We search for the share of Zr replaced by Ta that brings the bulk modulus of ZrC (rock salt) to 348.49 GPa, within 5.00 GPa, using PBEsol calculations in the unnamed code. Calculations are available only at 0, 25, 50, 75 and 100 %.

At 25 %, the first run yields 262.91 GPa. The result falls short of the target, but one run cannot show the direction. A second run, at 0 %, yields 237.43 GPa.

Going the other way, a run at 75 % yields 317.56 GPa. The change went the right way but fell short, so the next run is at 100 %, giving 345.56 GPa. This is within tolerance of the target, 348.49 GPa, and the search ends after four runs.

Summary of all runs in order of execution:

| share replaced (%) | bulk modulus (GPa) |
|---|---|
| 25 | 262.91 |
| 0 | 237.43 |
| 75 | 317.56 |
| 100 | 345.56 |